**Finding the pressure at which Sn2SeS3 (Cm) reaches a target band gap**

To answer at which pressure the band gap of Sn2SeS3 (Cm) reaches 0.528 eV within 0.010 eV, runs with PBE+D3(BJ) in GPAW 26.7.0 are carried out. Within this work, runs are possible at 0, 1.5, 3 and 6 GPa and at no other settings.

With 0 GPa as the first setting, the result is 0.632 eV.
A value that is too high at an end of the range leaves just one direction to go. So the search moves to 3 GPa. This run gives 0.525 eV.
Since this result is close enough to the target of 0.528 eV, the search ends.
Interpolating between the runs gives about 2.92 GPa as the setting for exactly 0.528 eV.